### WN (WC type): reaching a target density by varying the strain along [0001] under uniaxial stress

Which strain along [0001] under uniaxial stress gives WN (WC type) a density of 16.37 g/cm³? A result within 0.02 g/cm³ counts as a hit. Runs are made with HSE06 in the unnamed plane-wave code. The runs are limited to 0, +1.5, +3 and +4.5 %.

The first setting tried is +3 %. It yields 16.18 g/cm³. Our value is too low. It is known that stretching a crystal usually lowers its density. This points to +1.5 % as the next setting. With +1.5 %, the value is 16.29 g/cm³. The last two runs give a linear estimate of about +0.4 %. The nearest available setting is 0 %. There we get 16.37 g/cm³. This value is close enough to the target. No further runs are needed.